Goal: a band gap of 4.622 eV for SnO2 (rutile), within 0.200 eV, by tuning the share of Sn replaced by Si. Calculations: r2SCAN in GPAW. My runs have to be done at one of 0, 25, 50, 75 and 100 %.

Run 1 at 0 %: 1.767 eV. My starting point was already at the end of the range, and the result there was too low. That leaves only one direction to go, so the next run was 50 %, which gave 3.316 eV.

A straight line through the last two runs reaches the target at about 92 %. The nearest setting available is 100 %, which gives 6.620 eV. Drawing a straight line through the last two points puts the target near 70 %. At 75 %, the nearest available, the result is 4.601 eV. Close enough to 4.622 eV. Search done.